## On the pressure at which MgO (rock salt) attains a set lattice parameter a

The search concerns MgO (rock salt): which pressure gives a lattice parameter a of 4.19 Å, within 0.01 Å? It is carried out with PBEsol in Quantum ESPRESSO. No settings other than 0, 3, 6 and 9 GPa are available for runs.

The first run is made at 0 GPa. Result: 4.22 Å. The value so far is too high. Since pressure usually shortens the lattice parameters, 6 GPa was run next. It gave 4.17 Å. The last two runs, joined by a straight line, point to about 3.6 GPa. At 3 GPa, the nearest available, 4.19 Å is obtained. With this, the target of 4.19 Å is matched within the tolerance. The search ends here.